Among 12 crystals that contain copper, one with a maximum zone-centre phonon frequency without LO shift of 205.36 cm⁻¹, within 20.00 cm⁻¹, was sought. Each candidate was calculated in turn with PET-OMAD-S in UPET. The mean atomic mass was available for all candidates before the search and is shown in the following table.

| candidate | structure | mean atomic mass (u) |
|---|---|---|
| CuI | zinc blende | 95.22 |
| Al2Cu2Se3S | C2 | 56.25 |
| Cu2HgPbTe4 | I-42m | 130.66 |
| ZnCuH2 | P4/mmm | 32.74 |
| Cu2AuI3 | P3m1 | 117.46 |
| Cu2AgSn | Pm | 88.42 |
| Cu2HgGeTeSeS2 | Cm | 83.88 |
| In3CuSb2Te2 | P-4m2 | 113.34 |
| Cu6AsP | P4/mmm | 60.90 |
| CuIr3 | P-6m2 | 160.05 |
| ZnCuSe2 | R3m | 71.72 |
| Cu2BrN | P-4m2 | 55.25 |

For crystals that contain copper, earlier results indicated that the maximum zone-centre phonon frequency without LO shift is mostly lower where the mean atomic mass is higher. This was used to pick candidates.

1. In3CuSb2Te2 was taken as the first candidate. Its maximum zone-centre phonon frequency without LO shift was 181.59 cm⁻¹.
2. Being too low, this pointed to a crystal with a lower mean atomic mass. The choice was Cu2AgSn, with 88.42 u, and it gave 199.77 cm⁻¹.

This was the crystal that had been looked for, and the search ended after two runs.